Which biaxial strain in the (0001) plane gives ZrPCl (P3m1) the wanted mean nearest-neighbour distance

At which biaxial strain in the (0001) plane does the mean nearest-neighbour distance of ZrPCl (P3m1) reach 2.603 Å, within 0.002 Å? We answer this with r2SCAN+rVV10 calculations in VASP. The calculations can be set up for the following settings and no others: -2.4, -1.2, 0, +1.2 and +2.4 %.

We start at 0 % and obtain 2.583 Å. So far the result is too low. We know that stretching a crystal usually moves its atoms apart. This points to +1.2 % as the next setting, which gives 2.592 Å.

The linear estimate from the last two runs is about +2.7 %. We use the closest setting, +2.4 %, and get 2.602 Å. The value is close enough to the target, so the search ends after three runs.